The aim is to find the share of S replaced by Se at which the band gap of InS (Pnnm) reaches 1.840 eV, within 0.040 eV. This is determined by calculations with PBE0 in the unnamed plane-wave code. The structures used here had been relaxed previously with a separate method, PBEsol. No settings other than 0, 25, 50, 75 and 100 % are accessible to calculation.

Starting at 25 %, the calculation gives 1.967 eV. The value lies above the target. To establish the direction, a second run is made at 0 %, with the result 2.191 eV. A linear estimate from the last two runs places the target near 39 %. The closest available setting is 50 %, which gives 1.852 eV. As this is within the tolerance of the target value, no further runs were made. The search required three runs.